The aim was to find the share of Sn replaced by Si at which the lattice parameter c of Sn (I4_1/amd) reached 3.1503 Å, within 0.0300 Å. This was determined by calculations with PBEsol in VASP. No settings other than 0, 25, 50, 75 and 100 % could be used for the runs.

At 100 %, the initial calculation yielded 2.5943 Å. Since the first run already lay at an end of the range and fell below the target, the remaining choices lay on a single side. The search moved to 75 %, where the result was 2.8189 Å. Continuing in the same direction, the next calculation was carried out at 50 % and gave 2.9503 Å. The change was in the right direction but insufficient, so the setting was moved on to 25 %, which gave 3.0854 Å. The last step had gone in the right direction but not far enough, so the next run was made further on, at 0 %. It gave 3.1683 Å. The value was within the tolerance, so the search concluded after five runs.